**The band gap of crystals of space group I-42d and the search for a set value**

Among 15 crystals of space group I-42d, we look for a band gap of 4.4 eV. A deviation of up to 0.2 eV is accepted. Candidates are calculated one by one with r2SCAN, using VASP. The atomic positions and cells were first relaxed with PBE. For every candidate, we already know the mean atomic mass:

```
candidate  mean atomic mass (u)
HgCl2                        90
GaAlN2                       31
InCuTe2                     108
GaInN2                       53
ZnSnSb2                     107
Ge2SiN4                      33
SiO2                         20
Al2BiSb                      96
LiBS2                        20
KInSe2                       78
InAgS2                       72
HfS2                         81
LiPN2                        16
LiAgF2                       38
CuPbP2                       83
```

For crystals of space group I-42d, a higher mean atomic mass mostly means a smaller band gap. We use this to choose the next candidate. We calculate InCuTe2 first. It gives 0.3 eV. Since the result is too low, we choose a crystal with a lower mean atomic mass. This is Ge2SiN4, at 33 u. Its result is 2.8 eV. Below the target. Next candidate: LiPN2, with a lower mean atomic mass of 16 u. Result: 4.4 eV. This is the crystal we wanted. It took three runs.